Which of the crystals that contain platinum has the wanted density

Which of 10 crystals that contain platinum has a density of 13.30 g/cm³, within 0.40 g/cm³? The density is calculated with LDA in the unnamed plane-wave code, one candidate at a time. The following table gives the known mean atomic mass of every candidate.

| candidate | structure | mean atomic mass (u) |
|---|---|---|
| Fe2Ni5PdPt4 | Pmm2 | 107.66 |
| Fe3CoNiPt | P3m1 | 80.04 |
| Fe5Co4Pt | P4/mmm | 71.00 |
| ZrPtSe4 | P2/m | 100.36 |
| HgPt2Se3 | P-3m1 | 137.94 |
| MnCoNiPt | Pmmm | 91.91 |
| PdPtSiGe | Pm | 100.55 |
| Fe3CoPt8 | P2/m | 148.93 |
| Ti2AlPt2P | R3m | 90.64 |
| MnPt3 | Cu3Au type | 160.04 |

Within crystals that contain platinum, the density has mostly been higher where the mean atomic mass is higher, according to earlier results. This rule, limited to crystals that contain platinum, steers the choice of candidates.

The first calculation, for MnPt3, gives a density of 18.75 g/cm³. The value is too high. A lower mean atomic mass should help, so Fe2Ni5PdPt4 (107.66 u) is next. Its result is 14.58 g/cm³. A linear estimate from the last two results places the target near a mean atomic mass of 91.58 u. The closest remaining candidate is MnCoNiPt, at 91.91 u. It gives 13.30 g/cm³. At 13.30 g/cm³, the value for MnCoNiPt is close enough to 13.30 g/cm³, so the search is complete after three runs.